Among 9 crystals that contain lanthanum, the goal is a minimum direct gap of 2.7 eV, within 0.1 eV. Candidates are calculated individually with RPBE using VASP 6.6.1.

Here is the mean atomic mass of every candidate, which is already available.

\begin{tabular}{lrr}
\hline
candidate & structure & mean atomic mass (u) \\
\hline
LaTaO4 & P-4m2 & 63.98 \\
LaAlO3 & I4/mcm & 42.78 \\
LaAl2BiO6 & R32 & 49.78 \\
LaLu2YO6 & P4/mmm & 67.38 \\
LaScAl2O6 & R32 & 33.38 \\
LaYAl2O6 & R32 & 37.78 \\
LaLuAl2O6 & R32 & 46.38 \\
LaFe2BiO6 & R3 & 55.56 \\
LaYAl2O6 & P4/mmm & 37.78 \\
\hline
\end{tabular}

Earlier results for crystals that contain lanthanum suggest that a higher mean atomic mass usually goes with a smaller minimum direct gap, and we use that to guide the choice. The first candidate is LaYAl2O6 (R32), with a minimum direct gap of 4.6 eV. This is too high. Going to a higher mean atomic mass leads to LaFe2BiO6, at 55.56 u, which gives 1.0 eV. Fitting a straight line to the last two results suggests a mean atomic mass of about 47.16 u. Among the remaining candidates, LaLuAl2O6 (46.38 u) is nearest, and it gives 5.0 eV. Drawing a straight line through the last two points, the target corresponds to a mean atomic mass near 51.66 u. The nearest remaining crystal is LaAl2BiO6 (49.78 u), which gives 2.7 eV. That is within tolerance, so this crystal is the answer to the search.